For HfPbO3 (cubic perovskite), we search for the pressure that gives a lattice parameter a of 4.1385 Å within 0.0020 Å, calculating each setting with CHGNet 0.3.0 in the chgnet package. Keep in mind that calculations are available only at 0, 2, 4 and 6 GPa, so the answer has to be one of these settings.

At 0 GPa, the first calculation yields 4.1540 Å. So far the result is too high. Recall that pressure usually shortens the lattice parameters. Following that, we try 4 GPa next and obtain 4.1269 Å. Drawing a straight line through the last two results, we expect the target at about 2.3 GPa. The nearest setting we can use is 2 GPa, and it gives 4.1390 Å. The target is met within the tolerance, and the search is complete.